### The maximum zone-centre phonon frequency without LO shift of crystals that contain cadmium: a search for a target value

The task is to find, among 8 crystals that contain cadmium, a crystal with a maximum zone-centre phonon frequency without LO shift of 162.5 cm⁻¹, give or take 10.0 cm⁻¹. Calculations with PET-OMAD-S, carried out in UPET, are made for one candidate after another.

From earlier calculations, we know the mean nearest-neighbour distance of each candidate. The values are collected in the table below.

| candidate | mean nearest-neighbour distance (Å) |
|---|---|
| Cd4Se3S (P-4m2) | 2.596 |
| ZnCdAsCl (R3m) | 2.502 |
| Sr2TlCdHg4 (R-3m) | 3.166 |
| CdSiAs2 (Aem2) | 2.405 |
| Cd2SiSnP4 (I-4) | 2.362 |
| CdHg2Te3 (Cm) | 2.815 |
| CdHgTeSe (Pmm2) | 2.699 |
| YCd (CsCl type) | 3.195 |

Since earlier results for crystals that contain cadmium show that a larger mean nearest-neighbour distance mostly goes with a lower maximum zone-centre phonon frequency without LO shift, the mean nearest-neighbour distance of each candidate serves as a guide in choosing which one to try.

1. We start with YCd, for which the calculation gives 127.2 cm⁻¹.
2. Because the last value is too low, the next candidate should have a smaller mean nearest-neighbour distance. Sr2TlCdHg4, at 3.166 Å, is chosen and yields 123.3 cm⁻¹.
3. Sr2TlCdHg4 brings the value further from the target, contrary to the guide. The mean nearest-neighbour distance is therefore not all that counts, and the search continues. Because the last value is too low, the next candidate should have a smaller mean nearest-neighbour distance. CdHg2Te3, at 2.815 Å, is chosen and yields 150.4 cm⁻¹.
4. Drawing a straight line through the two latest results, we expect the target near a mean nearest-neighbour distance of 2.658 Å. The closest remaining candidate is CdHgTeSe (2.699 Å), which yields 169.4 cm⁻¹.

This is within the tolerance around the target of 162.5 cm⁻¹, so the crystal sought has been found.